## Pressure needed for a given density in Zr (hcp)

Target: a density of 6.62 g/cm³ ± 0.05 g/cm³ for Zr (hcp). Setting varied: pressure. Method: PBE, run in the unnamed plane-wave code. The accessible settings are limited to -2, -1, 0, 1.8, 4.2, 9, 18, 30, 45 and 60 GPa.

The search starts at 0 GPa, which gives 6.48 g/cm³. So far the value is too low, and pressure raises the density. Hence the next run uses 30 GPa. Result: 8.14 g/cm³. A linear estimate from the last two runs gives about 2.5 GPa. The next run uses the nearest setting, 1.8 GPa, and gives 6.60 g/cm³. This matches the target of 6.62 g/cm³ within the tolerance, so the search ends after three runs.